We sought the thickness of a film with (11-20) faces at which the band gap of MgZn2O3 (P3m1) reaches 1.91 eV within 0.02 eV, using PBE calculations in VASP. Calculations are available only at the following settings: 4.9, 6.5, 8.2 and 9.8 Å.

The first setting, 8.2 Å, gives a value of 1.65 eV. This is too low, and since the direction of change is not yet known, a second run was made at 6.5 Å. It gives 1.81 eV. The direction was correct but the step too small, and a further run at 4.9 Å yields 1.91 eV. This agrees with the target of 1.91 eV within the tolerance, and the search ends after three runs.